ZnO (wurtzite): finding the pressure that gives a target volume per atom

This section finds the pressure that gives ZnO (wurtzite) a volume per atom of 11.7 Å³, within 0.1 Å³. All runs used PBE as implemented in VASP. Only 0, 2, 4, 6 and 8 GPa are available as settings for the runs.

We started at 0 GPa. This gives 12.4 Å³. It is known that pressure lowers the volume per atom. The result so far was too high, so the next setting was 4 GPa. This gave 12.0 Å³. We went further in the same direction, to 6 GPa. This gives 11.9 Å³. A straight line through the last two runs reaches the target at about 10.0 GPa. The nearest available setting is 8 GPa, which gives 11.7 Å³. This is within the tolerance, and the search ends.

The table below lists all runs in the order in which they were made.

| pressure (GPa) | volume per atom (Å³) |
|---|---|
| 0 | 12.4 |
| 4 | 12.0 |
| 6 | 11.9 |
| 8 | 11.7 |